Searching elemental crystals for a target density of states near the Fermi level

Among 12 elemental crystals, we look for one with a density of states near the Fermi level of 0.59 states/eV per atom, within 0.02 states/eV per atom. Each candidate is calculated in turn with PBE+D3(BJ) in Quantum ESPRESSO. Previous calculations supply the following values of volume per atom:

| candidate | volume per atom (Å³) |
|---|---|
| Cu (fcc) | 11.3 |
| Te (Pm-3m) | 31.2 |
| S (Pm-3m) | 16.5 |
| Se (Pbam) | 22.0 |
| Al (hcp) | 15.9 |
| S (Cmmm) | 16.4 |
| Sb (bcc) | 25.9 |
| As (Cmce) | 21.8 |
| Sb (hcp) | 26.2 |
| Au (fcc) | 17.2 |
| Sn (I4_1/amd) | 27.1 |
| K (bcc) | 69.0 |

Among elemental crystals, a larger volume per atom has mostly gone with a higher density of states near the Fermi level in earlier results, and the search uses this. We begin with Sb (hcp). Its density of states near the Fermi level comes out as 0.67 states/eV per atom. To lower the result, we choose As, whose volume per atom of 21.8 Å³ is smaller. The calculation gives 0.08 states/eV per atom. The last two results, joined by a straight line, reach the target at a volume per atom of about 25.6 Å³. Next comes Sb (bcc), the closest left at 25.9 Å³, which gives 0.60 states/eV per atom. With a value this close to the target of 0.59 states/eV per atom, this crystal is the answer, found after three runs.